**A target transverse speed of sound and where to find it among crystals of two elements**

The task is to find, among 14 crystals of two elements, one with a transverse speed of sound of 2.54 km/s (within 0.10 km/s). Candidates are calculated one by one using HSE06 in the unnamed plane-wave code.

Earlier calculations give the volume per atom for each candidate:

```
candidate     structure  volume per atom (Å³)
Au3N          ReO3 type                19.600
WSi2             I4/mmm                13.361
Y2C                R-3m                23.062
Cu7Ge             Fm-3m                12.312
Al2Ru              Pnma                13.745
CO2               I-42d                 7.545
MoP2             Cmc2_1                14.394
IrW                Pmma                14.715
Pt3Re            I4/mmm                14.756
Ir3Ge            I4/mcm                14.075
Zn2Sn      antifluorite                21.971
TaGe          rock salt                17.750
ZrSn2              Cmcm                22.832
Ta3In            P4/mmm                18.693
```

We can use a trend seen before in crystals of two elements: a larger volume per atom mostly comes with a lower transverse speed of sound. It points to the next candidate. Candidate one is Al2Ru, which gives 3.86 km/s. That is too high, so next is a crystal with a larger volume per atom. This is TaGe, at 17.750 Å³, and it gives 2.52 km/s. This is the one. No further candidates are needed.